Films with (001) faces screened by ionisation energy

Here the question is which of 11 films with (001) faces reaches an ionisation energy of 5.542 eV, give or take 0.100 eV. The ionisation energy is computed for one candidate at a time, with PBEsol in Quantum ESPRESSO 7.5. Earlier calculations provide the mean nearest-neighbour distance of all candidates, listed here.

| candidate | crystal structure | film | mean nearest-neighbour distance (Å) |
|---|---|---|---|
| GeO2(001) | P4_12_12 | 9.0 Å | 1.7232 |
| GeSnO4(001) | P2_1/c | 4.9 Å | 1.8498 |
| RuTe2(001) | Pa-3 | 9.6 Å | 2.5743 |
| ScTaO4(001) | C2/m | 13.0 Å | 1.9301 |
| RbI(001) | – | 8 Å, Rb at the surface | 3.5570 |
| BaSiN2(001) | Cmce | 11.3 Å | 1.9595 |
| KF(001) | rock salt | 21.2 Å | 2.6359 |
| La2CdSnO6(001) | P2_1/c | 9.0 Å | 2.1260 |
| NaBr(001) | rock salt | 5.9 Å | 2.9148 |
| PbSe(001) | rock salt | 18.3 Å | 2.9097 |
| GaInO3(001) | C2/m | 5.9 Å | 1.8888 |

We can use a trend from earlier results for films with (001) faces: those with a larger mean nearest-neighbour distance mostly show a lower ionisation energy. We start with PbSe(001), which gives 4.468 eV. The result is too low. Going to a smaller mean nearest-neighbour distance leads us to RuTe2(001) (mean nearest-neighbour distance 2.5743 Å), with a result of 4.840 eV. From a straight line through the two most recent results, the target corresponds to a mean nearest-neighbour distance of about 1.9414 Å. The closest remaining crystal is ScTaO4(001) (1.9301 Å), with a result of 6.753 eV. A linear estimate from the last two results places the target near a mean nearest-neighbour distance of 2.3379 Å. The nearest remaining candidate is La2CdSnO6(001) (2.1260 Å), which yields 5.570 eV. This matches the target of 5.542 eV within the tolerance, so this crystal is the one we were looking for, found after four runs.